We look for the strain along [1-100] under uniaxial stress that gives Al4TeSeS2 (P3m1) a volume per atom of 24.08 Å³, within 0.02 Å³, using PBE+D3(BJ) calculations in VASP 6.6.1. The available runs cover -1.5, -0.75, 0, +0.75 and +1.5 % and nothing in between.

The first run, at 0 %, gives 24.24 Å³. So far the result is too high, and stretching a crystal usually gives it more volume. That points the search toward -1.5 %, where the value becomes 24.04 Å³. Since the target falls between the values at -1.5 % and 0 %, we try -0.75 %, which sits between them, and get 24.14 Å³. No setting reaches the target of 24.08 Å³. It lies between the results for the neighbouring settings -1.5 % and -0.75 %, but neither is within the tolerance. The closer of the two is -1.5 %, with 24.04 Å³, and a straight line between the two results meets the target at about -1.20 %.